Determination of the strain along [001] under uniaxial stress yielding a specified density for LaCo2B2 (I4/mmm)

Calculations with r2SCAN in VASP were used to find the strain along [001] under uniaxial stress at which LaCo2B2 (I4/mmm) attains a density of 7.02 g/cm³, within 0.01 g/cm³. Calculations can be performed only at the following settings: -1.5, 0, +1.5 and +3 %.

At +3 %, the first calculation yielded 6.90 g/cm³.

The result up to this point was too low. This, together with the fact that stretching a crystal usually lowers its density, led to 0 % being calculated next, and 7.02 g/cm³ was obtained. With this, the target was reached to within the tolerance after two runs in total.